The question here is which of 13 hafnium vacancies in crystals that contain carbon has a defect formation energy of 5.828 eV, within 0.200 eV. The defect formation energy is calculated with PBE in the unnamed code, for one candidate at a time.

As a starting point, the following table lists the maximum shift of a host atom for each candidate, as known from earlier calculations.

| candidate | crystal structure | defect | max. shift of a host atom (Å) |
|---|---|---|---|
| HfTi3CN3 | R3m | Hf vacancy, cell of 31 atoms | 0.10 |
| Zr2Hf4C3N3 | Cm | Hf vacancy (next to 3 C and 3 N), cell of 23 atoms | 0.13 |
| Hf4CN3 | Cmmm | Hf vacancy (next to 2 C and 4 N), cell of 31 atoms | 0.11 |
| ZrHf3C4 | Pmmm | Hf vacancy (site 1 of 2), cell of 31 atoms | 0.11 |
| Hf2CN | C2/m | Hf vacancy (site 2 of 3), cell of 23 atoms | 0.15 |
| HfNbCN | R3m | Hf vacancy, cell of 27 atoms | 0.17 |
| ZrHf2CN2 | P3m1 | Hf vacancy (next to 3 C and 3 N), cell of 23 atoms | 0.12 |
| HfTaC2 | R-3m | Hf vacancy, cell of 27 atoms | 0.09 |
| Hf2W2C3 | R-3m | Hf vacancy, cell of 27 atoms | 0.19 |
| HfTaNb2C3 | R3m | Hf vacancy, cell of 27 atoms | 0.11 |
| Hf4CN2 | I-4m2 | Hf vacancy (5-fold site), cell of 34 atoms | 0.14 |
| ZrHfC2 | R-3m | Hf vacancy, +1% biaxial strain in the (0001) plane, cell of 31 atoms | 0.10 |
| Hf3NbC4 | R-3m | Hf vacancy (site 2 of 2), cell of 31 atoms | 0.09 |

Earlier results for hafnium vacancies in crystals that contain carbon show that those with a larger maximum shift of a host atom mostly have a lower defect formation energy. This guides the choice among the candidates. For the first candidate, the Hf vacancy in Hf4CN3, the defect formation energy is found to be 3.481 eV. Since the result falls short of the target, we turn to a smaller maximum shift of a host atom and take the Hf vacancy in HfTaC2, with 0.09 Å, which gives 5.911 eV. That agrees with 5.828 eV within the tolerance, so this crystal is the one we were looking for.